The aim here is to find at which biaxial strain in the (11-20) plane the minimum direct gap of ZnCdTeSe (P3m1) comes to 0.50 eV, within 0.01 eV. I answer this with PBE calculations in GPAW. Calculations can be carried out only at the following settings: 0, +0.75, +1.5 and +2.25 %.

The first run, at 0 %, gave 0.65 eV.

Starting from an extreme setting gave a value that was too high. With every remaining setting on one side, +1.5 % was tried next, and the result was 0.50 eV. The result agrees with the target within the tolerance, and the search was complete after two runs.